Finding the biaxial strain in the (0001) plane at which MoS2 (P6_3/mmc) reaches a chosen density

The task is to find the biaxial strain in the (0001) plane at which MoS2 (P6_3/mmc) has a density of 4.96 g/cm³, to within 0.01 g/cm³, using calculations with PBE+D3(BJ) in GPAW. Only -1, 0, +1 and +2 % are available as settings for the runs, and any answer must be chosen from among them.

The first calculation, at 0 %, yields 5.13 g/cm³. Since the value is too high and stretching a crystal usually lowers its density, there is no need to test settings on the other side. The next run, at +2 %, produces 4.97 g/cm³. This lies within the tolerance of the target, so the search ends here.